At which share of S replaced by Se does the maximum zone-centre vibration frequency of ZrS2 (CdI2 type) come to 252 cm⁻¹, within 4 cm⁻¹? Calculations with r2SCAN+D3(BJ) in the unnamed code are used to answer this. Calculations are available only at the following settings: 0, 16.7, 50, 83.3 and 100 %.

The search starts at 0 %, with a result of 330 cm⁻¹. The first run used the extreme setting at one end of the available range, and its value was already too high. Only settings on one side of it could therefore bring the value down, and the next run used 50 %, which gave 313 cm⁻¹. Not far enough yet, though in the right direction. At 100 %, further along, the result is 252 cm⁻¹. This lies within the tolerance of the target value, and the search ends here.